Using CP2K with PBE, I determine at which biaxial strain in the (0001) plane the minimum direct gap of ZnCdTe2 (R3m) is 0.791 eV, to within 0.008 eV. I took the crystal structures from a previous relaxation with PBEsol. I can run the calculations only at the following settings: -4.5, -3, -1.5 and 0 %.

The first run, at 0 %, gives 0.816 eV. Because the starting setting was already at the edge of the range and its result was too high, the search can only move in one direction. I take -1.5 % and obtain 0.810 eV. The direction was right, but the step too short. At -3 %, further on, the result is 0.770 eV. Between -3 % and -1.5 % there is no further setting to try, and the target of 0.791 eV falls between their results. Neither is within the tolerance. Closest: -1.5 %, giving 0.810 eV. Linear estimate for the target: about -2.2 %.

All runs described so far are summarized below in the order in which I carried them out.

```
strain (%),minimum direct gap (eV)
0,0.816
-1.5,0.810
-3,0.770
```